Selecting among films that contain lanthanum by their density of states near the Fermi level

Which of 14 films that contain lanthanum has a density of states near the Fermi level of 0.757 states/eV per atom, within 0.060 states/eV per atom? The density of states near the Fermi level was calculated for one candidate at a time with PBE in VASP. The table below gives, for each candidate, the mean nearest-neighbour distance obtained in earlier calculations.

| candidate | crystal structure | film | mean nearest-neighbour distance (Å) |
|---|---|---|---|
| La2ZnAu(110) | P4/mmm | 10.7 Å | 3.1336 |
| LaAl3Cu(100) | I4mm | 6.5 Å | 2.6251 |
| La2InNi2(101) | P4/mbm | 5.2 Å | 2.5542 |
| LaRu2P2(101) | I4/mmm | 3.8 Å | 2.4248 |
| LaSm2(0001) | – | 9 Å, Sm at the surface | 3.7584 |
| LaPd2Si2(100) | I4/mmm | 6.5 Å | 2.5804 |
| LaBi3(111) | Cu3Au type | 5.8 Å | 3.3951 |
| LaCo2SiGe(100) | I4mm | 6.0 Å | 2.3912 |
| LaNiSi2(001) | Cmcm | 4.1 Å | 2.4968 |
| LaMn2Ge2(101) | I4/mmm | 7.6 Å | 2.5469 |
| LaZnNi(10-10) | P-62m | 12.6 Å | 2.7091 |
| La3In(111) | – | 9 Å, In at the surface | 3.4429 |
| LaY(10-10) | R-3m | 5.3 Å | 3.4022 |
| BaSr2LaMg4(010) | – | 8 Å, La at the surface | 3.3464 |

Earlier results for films that contain lanthanum show that those with a larger mean nearest-neighbour distance mostly have a higher density of states near the Fermi level. This tendency guides the choice of the next candidate. For BaSr2LaMg4(010), the first candidate, the calculated density of states near the Fermi level is 1.139 states/eV per atom. To lower the result, a candidate with a smaller mean nearest-neighbour distance is needed. La2ZnAu(110), at 3.1336 Å, gives 0.997 states/eV per atom. The last two results define a straight line. It reaches the target at a mean nearest-neighbour distance of about 2.7739 Å. Among those left, LaZnNi(10-10) is closest, at 2.7091 Å, and gives 0.827 states/eV per atom. Linear estimate from the last two points: target at a mean nearest-neighbour distance of about 2.5343 Å. Closest remaining candidate: LaMn2Ge2(101), at 2.5469 Å. Result: 0.741 states/eV per atom. The result falls within the tolerance, so this crystal is the one that was looked for, and the search ends after four runs.